The aim here is to find the biaxial strain in the (110) plane that gives SrTiO3 (cubic perovskite) a maximum zone-centre phonon frequency without LO shift of 523.6 cm⁻¹, within 0.5 cm⁻¹. I ran the calculations with PBEsol in VASP. The available settings are 0, +0.8, +1.6 and +2.4 %. No runs are possible between or beyond these values.

At 0 %, the first run gave 533.3 cm⁻¹. Starting from the extreme setting gave a result above the target, so there was only one direction left to go. I moved to +0.8 %, and the result was 530.0 cm⁻¹.

Following a straight line through the last two runs leads to about +2.35 %. The nearest available setting, +2.4 %, gave 523.9 cm⁻¹. Since this lies within the tolerance, no further runs were needed. The search took three runs in total.

I collect all the runs from this section in the following table, in the order in which they were made.

| strain (%) | max. phonon at Γ, no LO shift (cm⁻¹) |
|---|---|
| 0 | 533.3 |
| 0.8 | 530.0 |
| 2.4 | 523.9 |